This part of the data set records a search for the biaxial strain in the (100) plane that brings the mean nearest-neighbour distance of Zn3CdSe2S2 (Cmm2) to 2.4302 Å, to within 0.0010 Å, using calculations with PBE in Quantum ESPRESSO 7.5. Calculations in this data set can be run only at 0, +0.8, +1.6 and +2.4 %, and no intermediate settings are available.

The initial run is made at +1.6 % and gives 2.4476 Å. The result up to here was too high. Given that stretching a crystal usually moves its atoms apart, the appropriate next setting was +0.8 %, and it gave 2.4404 Å.

Drawing a straight line through the two most recent results puts the target at about -0.33 %. The closest setting that can be used is 0 %, which gives 2.4305 Å. That result lies close enough to the target of 2.4302 Å, and no further runs were needed.

The table below lists every run described above in the order in which it was carried out.

| strain (%) | mean nearest-neighbour distance (Å) |
|---|---|
| 1.6 | 2.4476 |
| 0.8 | 2.4404 |
| 0 | 2.4305 |